The task was to identify which of 13 crystals that contain gallium has an elastic constant C11 of 236 GPa within 10 GPa. The elastic constant C11 was computed successively for individual candidates with PBEsol in VASP. Values of the formation energy from earlier calculations are collected for all candidates in the following table.

```
candidate,structure,formation energy (eV/atom)
GaAgHg2S4,I-42m,-0.3450
ScAl2GaN4,P-42m,-1.2600
MgScGaO4,R3m,-2.7909
GaN,wurtzite,-0.6270
TaGa3,I4/mmm,-0.2252
GaSiO3,P-31m,-2.3863
GaBiTeO6,P312,-1.4677
YGa2InO6,R3,-2.2664
Ga3AsP2,P3m1,-0.3672
GaFe3,Fm-3m,-0.1247
Ga3InAs2N2,P3m1,-0.0150
LiGa2Au,Heusler,-0.3361
Ga5SbP4,I-4m2,-0.3051
```

For crystals that contain gallium, earlier results indicate that the elastic constant C11 is mostly lower where the formation energy is higher. The search made use of this relation.

We began with YGa2InO6, for which the elastic constant C11 is 302 GPa. To lower the result, we selected a crystal with a higher formation energy: ScAl2GaN4, at -1.2600 eV/atom. Its calculation yields 239 GPa. The result lies within the tolerance, and this crystal is therefore the one sought.